The question here is at which biaxial strain in the (001) plane the minimum direct gap of Mg2C3 (Pnnm) reaches 2.69 eV, within 0.03 eV. We answer it with rSCAN calculations in VASP. The available settings are limited to -2, -1, 0, +1 and +2 %.

We start at 0 % and get 2.99 eV. Too high so far. To see which way the value moves, we make a second run at -2 %, which gives 3.26 eV. A straight line through the last two runs reaches the target at about +2.2 %. The nearest setting available is +2 %, which gives 2.71 eV. That is within the tolerance, so the search ends here.

To close this part, the table below shows each of the runs in turn, in the order they were made.

| strain (%) | minimum direct gap (eV) |
|---|---|
| 0 | 2.99 |
| -2 | 3.26 |
| 2 | 2.71 |